### Search among crystals of space group Pmmm for a crystal with a prescribed longitudinal speed of sound

The aim was to identify, among 13 crystals of space group Pmmm, a crystal whose longitudinal speed of sound equals 8.0 km/s to within 0.1 km/s. Calculations at the MACE-MPA-0 level were run with MACE 0.3.16 for one candidate at a time. From earlier calculations, the following values of mean nearest-neighbour distance are available for the candidates.

| candidate | mean nearest-neighbour distance (Å) |
|---|---|
| Fe3Ni5PdPt3 | 2.56 |
| Ti2AlCu | 2.73 |
| ScTaGa2 | 2.84 |
| Ni3Pd | 2.50 |
| GeSnO4 | 1.97 |
| YScInN3 | 2.31 |
| SiGeSnPbO8 | 1.93 |
| TiAlCoPt | 2.61 |
| ZrTaSi2 | 2.66 |
| Al8CoNi7 | 2.49 |
| SnSiO4 | 1.89 |
| CoNiW2 | 2.64 |
| Al6CoRh3Ru2 | 2.56 |

Earlier results for crystals of space group Pmmm show that those with a larger mean nearest-neighbour distance mostly have a lower longitudinal speed of sound. This is used to guide the choice of candidates.

1. A first calculation for SiGeSnPbO8 gave 6.6 km/s.
2. Since the last result was too low, a candidate with a smaller mean nearest-neighbour distance was taken. For SnSiO4 (1.89 Å), 8.0 km/s was obtained.

The target of 8.0 km/s is thus met within the tolerance, and the search is concluded after two runs.